Which crystal, of 10 crystals of space group Amm2 that contain arsenic, reaches a minimum optical phonon frequency of 45 cm⁻¹, within 2 cm⁻¹? Candidates are calculated singly with PET-OMAD-S in UPET 0.3.1.

Known values of the bulk modulus, from earlier calculations:

| candidate | bulk modulus (GPa) |
|---|---|
| GaIn3AsN3 | 106.5 |
| Al2In2BiAs3 | 52.0 |
| Al2In2SbAs3 | 55.4 |
| Y2GaSn2As | 68.7 |
| Al4Sb3As | 53.2 |
| ZrHf3As3C | 138.0 |
| GaIn3Sb3As | 43.7 |
| Cu8SbAs3 | 113.3 |
| Al4AsP3 | 78.6 |
| Al4As3P | 70.9 |

In earlier results for crystals of space group Amm2 that contain arsenic, bulk modulus and minimum optical phonon frequency mostly rise together. A candidate with a higher bulk modulus is therefore expected to have a higher minimum optical phonon frequency.

First: Al4As3P. Result: 67 cm⁻¹. Above the target. Al2In2BiAs3 has a lower bulk modulus, 52.0 GPa, and gives 27 cm⁻¹. A straight line through the last two results puts the target at a bulk modulus of about 60.5 GPa. Al2In2SbAs3 comes nearest among those left, at 55.4 GPa, and gives 36 cm⁻¹. Too low. Next comes Y2GaSn2As, with a higher bulk modulus of 68.7 GPa. Result: 45 cm⁻¹. The result lies within the tolerance, so this is the crystal being sought.